Which crystal has a mean nearest-neighbour distance of 2.6272 Å, within 0.0200 Å? There are 12 crystals that contain aluminium to choose from. We calculate the mean nearest-neighbour distance for one at a time, with PW91 in GPAW. The mean atomic mass of each candidate is already known. It is listed below.

```
candidate             mean atomic mass (u)
AlGaS3 (Cm)                          38.58
AlGaAsP (I2_12_12_1)                 50.65
Al3As2P (I-4m2)                      43.63
Al3Pt2 (P-3m1)                       94.22
AlIn2N3 (I-4m2)                      49.77
AlIr (CsCl type)                    109.60
Ti2AlSi2Ge (C2)                      41.92
AlBAs2 (P3m1)                        46.91
Al2SbP (Pmn2_1)                      51.67
AlGa2Sb3 (P3m1)                      88.62
AlGaO3 (Cm)                          28.94
AlGaInP3 (P3m1)                      50.74
```

Among crystals that contain aluminium, a higher mean atomic mass mostly goes with a larger mean nearest-neighbour distance. This is known from earlier results, and it guides our choice. Start with AlGaO3. Its mean nearest-neighbour distance is 1.8570 Å. The value is below the target. The next candidate should have a higher mean atomic mass. We take AlIr, whose mean atomic mass is 109.60 u. The result is 2.6149 Å. This crystal is the one we were looking for.